**Screening crystals of space group P3 that contain oxygen for a particular effective electron mass**

Calculations with PBEsol in Quantum ESPRESSO are used to identify which of 8 crystals of space group P3 that contain oxygen reaches an effective electron mass of 0.32 mₑ, within 0.02 mₑ. The candidates are treated one at a time.

The table below lists the candidates together with their band gap, as obtained in earlier calculations.

```
candidate,band gap (eV)
Si2GeSnO8,2.91
BaLi2MgAsPO8,4.41
Si3SnO8,3.44
Si3GeO8,4.70
Na6SO5,1.36
MgZn4CdO6,0.86
Na4TeSeO6,3.46
Na6S5O,0.89
```

The choice of candidates is guided by a trend seen in earlier results for crystals of space group P3 that contain oxygen, in which a larger band gap is mostly accompanied by a larger effective electron mass.

The first calculation, for Na6SO5, yields 0.60 mₑ. With the value above the target, MgZn4CdO6 is chosen for its smaller band gap of 0.86 eV. Its result is 0.16 mₑ. The target should lie near a band gap of 1.04 eV, by a straight line through the last two results. Na6S5O has 0.89 eV, the nearest value left. The calculation gives 0.39 mₑ. No crystal emerged from this search. According to the results and the rule that steered it, the crystal in question ought to have a band gap of between 0.86 eV and 0.89 eV, but none of the candidates still untried lies there. The nearest value, 0.39 mₑ, belonged to Na6S5O.